**Tuning the volume per atom of SrRu2O6 (P-31m) through the biaxial strain in the (10-10) plane**

For SrRu2O6 (P-31m), we look for the biaxial strain in the (10-10) plane that brings the volume per atom to 13.90 Å³, allowing a deviation of 0.03 Å³, and we do so by running PET-MAD-S 1.6 calculations in UPET. We should keep in mind that runs are possible only at -1.6, -0.8, 0, +0.8 and +1.6 %.

We begin at 0 %, where the calculation yields 13.60 Å³. We know that stretching a crystal usually gives it more volume. With the current value too low, this points us toward +0.8 %, and the run there gives 13.76 Å³. If we draw a straight line through the last two results, it meets the target at roughly +1.50 %. We therefore run at +1.6 %, the closest setting available, and obtain 13.89 Å³. The result therefore lies close enough to the target of 13.90 Å³, and we stop after three runs.